### Finding the strain along [001] under uniaxial stress that gives ZrNbN2 (P4/mmm) a chosen volume per atom

This search looks for the strain along [001] under uniaxial stress at which the volume per atom of ZrNbN2 (P4/mmm) equals 11.50 Å³, to within 0.01 Å³. All runs are done with PET-OMat-S in UPET 0.3.1. Only -1, 0, +1 and +2 % are possible as settings for the runs.

A first run at 0 % gives 11.57 Å³. So far the result is too high. It is known that stretching a crystal usually gives it more volume. This points to −1 % as the next setting, which gives 11.50 Å³. That lies within the tolerance around the target of 11.50 Å³. The search stops here.